# Finding the biaxial strain in the (0001) plane that gives GaInS2 (P6_3mc) the wanted band gap

I looked for the biaxial strain in the (0001) plane at which GaInS2 (P6_3mc) has a band gap of 1.827 eV, within 0.050 eV. The runs used r2SCAN+D3(BJ) in GPAW 26.7.0. The calculations can only be done at -1.5, 0, +1.5 and +3 %, so those are the values to pick from.

The first run, at 0 %, gave 1.487 eV.

That was below the target, and one run can't show the direction. A second run at +3 % gave 0.881 eV.

A straight line through the two latest results hits the target near -1.7 %. The nearest setting is -1.5 %, and there the result was 1.825 eV.

This lies within the tolerance of the target. The search took three runs.